This search fixes the biaxial strain in the (100) plane for which Al2GaP3 (I-4m2) reaches a maximum zone-centre phonon frequency without LO shift of 452.0 cm⁻¹, give or take 1.0 cm⁻¹. Calculations: PBEsol, VASP. The only settings we can calculate are -2, -1, 0, +1 and +2 %.

At 0 % the calculation returns 447.9 cm⁻¹. Too low so far, and the direction is unclear from a single run. We add a run at -1 %: 452.6 cm⁻¹. The value is close enough to 452.0 cm⁻¹, so the search closes after two runs. We interpolate between runs and find that exactly 452.0 cm⁻¹ corresponds to about -0.87 %.